The task is to identify which of 10 crystals that contain nitrogen has a maximum zone-centre phonon frequency without LO shift of 713 cm⁻¹, within 6 cm⁻¹. The maximum zone-centre phonon frequency without LO shift is calculated for one candidate at a time with PBEsol in Quantum ESPRESSO 7.5.

The mean atomic masses of the candidates are known beforehand and are tabulated below.

```
candidate         mean atomic mass (u)
TiNbCN (P4/mmm)                     42
Sc2AlN3 (I-4m2)                     26
ZrHfTi2N4 (P4mm)                    53
Hf4CN3 (Pm-3m)                      96
ScAlN2 (C2/m)                       25
MgHf3N4 (Pm-3m)                     77
TiMoN2 (P-3m1)                      43
YAl3N4 (Pm-3m)                      28
MgGeN2 (R-3m)                       31
InB2N3 (P3m1)                       30
```

Earlier results for crystals that contain nitrogen show that those with a higher mean atomic mass mostly have a lower maximum zone-centre phonon frequency without LO shift. This guides the choice of the next candidate. A first calculation, for ZrHfTi2N4, gives 634 cm⁻¹. The result lies below the target, so TiMoN2 is taken next because of its lower mean atomic mass of 43 u. It gives 622 cm⁻¹. Contrary to the rule of thumb, the result for TiMoN2 is further from the target than before. This shows that the mean atomic mass is not all that matters, and the search goes on. To raise the result, the next crystal has a lower mean atomic mass: MgGeN2, at 31 u. Its calculation gives 670 cm⁻¹. Since the result falls short of the target, the next candidate should have a lower mean atomic mass. This is Sc2AlN3 (26 u), which gives 697 cm⁻¹. With the result too low, a candidate with a lower mean atomic mass is selected, namely ScAlN2 at 25 u. It yields 711 cm⁻¹. This crystal meets the target of 713 cm⁻¹ within the tolerance and is the one sought.